Using Quantum ESPRESSO with rVV10, a series of runs for AlN (rock salt) was made to locate the strain along [001] under uniaxial stress that gives a uniaxial stress of -4.790 GPa to within 0.400 GPa. At -1.5, -0.75, +0.75 and +1.5 %, and at no other setting, runs could be performed.

At +1.5 %, the initial value is 4.068 GPa. The value obtained so far is too high. Since more stretching needs more tensile stress, the next run uses -0.75 %, which gives -2.339 GPa.

The linear estimate based on the last two runs is about -1.61 %. Running at the nearest available setting, -1.5 %, yields -4.876 GPa. That is close enough to -4.790 GPa, and the search concludes after three runs.

Listed in the following table, in the order in which they were carried out, are all runs described above.

```
strain (%),uniaxial stress (GPa)
1.5,4.068
-0.75,-2.339
-1.5,-4.876
```